Band gap of CaSnB2O6 (R-3) as a function of biaxial strain in the (10-10) plane

Task: find the biaxial strain in the (10-10) plane at which the band gap of CaSnB2O6 (R-3) reaches 3.76 eV, within 0.01 eV. Calculations with PBE in CP2K 2026.2. Runs are available only at -1.5, -1, -0.5 and 0 %.

The first calculation, at -1 %, gives 3.73 eV. Below target, direction unknown from one point. Second run at -1.5 % gives 3.76 eV. That meets the tolerance. No further runs needed.